The product of resistivity and mean free path of Ti3AlC (Pm-3m) is to be brought to 15.518 ×10⁻¹⁶ Ω m², within 0.020 ×10⁻¹⁶ Ω m². The required pressure is found by runs with PBEsol, done in VASP. Calculations can be carried out at 0, 2, 4 and 6 GPa, and at no other settings.

A first run at 0 GPa gives 15.913 ×10⁻¹⁶ Ω m². Too high a value was returned by the first run. That run had been made at an extreme setting. For this reason the remaining candidates all lie on one side, and 2 GPa is taken next. The result is 15.786 ×10⁻¹⁶ Ω m². The target is placed at about 6.2 GPa by a straight line through the last two runs. The run at 6 GPa, the nearest setting, gives 15.531 ×10⁻¹⁶ Ω m². The tolerance is met, so no further runs are needed.